This section describes a search: at which biaxial strain in the (001) plane does the mean nearest-neighbour distance of NiPd5Ge3 (Amm2) come to 2.461 Å, within 0.002 Å? The calculations were done with PBEsol, using CP2K. For this question the available settings are -2.4, -1.6, -0.8 and 0 %. Intermediate values cannot be run.

Our starting point is 0 %, which gives 2.469 Å.
The result so far is too high, and stretching a crystal usually moves its atoms apart. On that basis the search continues with -1.6 %, which returns 2.458 Å.
A straight line through the last two runs reaches the target at about -1.16 %. The nearest available setting is -0.8 %, which gives 2.466 Å.
Settings -1.6 % and -0.8 % bracket the target of 2.461 Å, but neither result lies within the tolerance, and there is no available setting between them. The best we can report is -1.6 %, which gave 2.458 Å. Linear interpolation between the two places the target at about -1.30 %.